Searching crystals of two elements for a wanted minimum direct gap

We looked for a crystal among 10 crystals of two elements whose minimum direct gap is 1.4 eV, within 0.1 eV, calculating one candidate at a time using PBE0 in VASP 6.6.1. The geometries used here come from an earlier relaxation with r2SCAN+D3(BJ), not with the method that produced the tabulated values.

The table below gives the mean atomic mass of each candidate, which is known beforehand.

```
candidate       mean atomic mass (u)
BTe (R-3m)                        69
AlTe (R-3m)                       77
RuO4 (C2/c)                       33
InTe (R-3m)                      121
NbBr4 (C2/m)                      83
P4S5 (P2_1/m)                     32
P2S3 (P2_1/c)                     32
Bi2S3 (Pnnm)                     103
BiSe (P-3m1)                     144
As2S3 (P2_1/c)                    49
```

Earlier results for crystals of two elements show that those with a higher mean atomic mass mostly have a smaller minimum direct gap. This guides the choice of the next candidate.

The first candidate is P2S3, whose minimum direct gap comes out at 3.9 eV. Since the value is too high, the next candidate should have a higher mean atomic mass. That is InTe, at 121 u, and it yields 1.4 eV. This crystal meets the target of 1.4 eV and is the one we wanted. The search took two runs.